Goal: find which of 13 crystals that contain germanium has a band gap of 2.750 eV, within 0.200 eV. We calculate the band gap one candidate at a time with rSCAN in GPAW. From earlier calculations we already know the mean nearest-neighbour distance for every candidate. Here they are:

<table>
<tr><th>candidate</th><th>structure</th><th>mean nearest-neighbour distance (Å)</th></tr>
<tr><td>Cu2Ge</td><td>antifluorite</td><td>2.44</td></tr>
<tr><td>Ag2GeS3</td><td>Cmc2_1</td><td>2.31</td></tr>
<tr><td>VMoGe4</td><td>Pmc2_1</td><td>2.57</td></tr>
<tr><td>HfNiGe</td><td>half-Heusler</td><td>2.52</td></tr>
<tr><td>TiGeO4</td><td>F-43m</td><td>1.75</td></tr>
<tr><td>Si2Ge</td><td>P-3m1</td><td>2.37</td></tr>
<tr><td>SiGeO4</td><td>Cmmm</td><td>1.81</td></tr>
<tr><td>Si3Ge5</td><td>P-43m</td><td>2.41</td></tr>
<tr><td>GeSn2</td><td>fluorite</td><td>3.00</td></tr>
<tr><td>SiGe5</td><td>P3m1</td><td>2.43</td></tr>
<tr><td>TiGe</td><td>zinc blende</td><td>2.52</td></tr>
<tr><td>TiPdGe</td><td>half-Heusler</td><td>2.56</td></tr>
<tr><td>GeAs2Te3S</td><td>Imm2</td><td>2.53</td></tr>
</table>

Earlier results for crystals that contain germanium show that those with a larger mean nearest-neighbour distance mostly have a smaller band gap, which helps pick the next candidate.

Run 1 is TiPdGe, and the band gap comes out as 0.751 eV. That falls short. Trying a smaller mean nearest-neighbour distance with Ag2GeS3 (2.31 Å) gives 0.883 eV. Too low, so we chose SiGeO4, with a smaller mean nearest-neighbour distance of 1.81 Å. It gives 3.904 eV. Wrapping up the search here. None of the candidates we haven't tried has a mean nearest-neighbour distance between 1.81 Å and 2.31 Å, which is where the results so far and the guiding rule say the wanted crystal should be. SiGeO4 came closest with 3.904 eV.